Sought is the pressure at which CeO2 (fluorite) has a volume per atom of 12.52 Å³ (within 0.03 Å³). Calculations with PBEsol in VASP are used for this. Only the settings 0, 2.5, 5 and 10 GPa can be used for the runs.

A starting run at 0 GPa yields 13.11 Å³. It is known that pressure lowers the volume per atom. With the current value too high, the search was therefore moved to 2.5 GPa, which gave 12.94 Å³. About 8.7 GPa is obtained as a linear estimate from the last two runs. 10 GPa is the nearest setting available, and 12.51 Å³ is found there. This result is accepted, as it falls within the tolerance of the target. The search required three runs.

A complete list of the runs described above is given in the following table, in order of execution.

| pressure (GPa) | volume per atom (Å³) |
|---|---|
| 0 | 13.11 |
| 2.5 | 12.94 |
| 10 | 12.51 |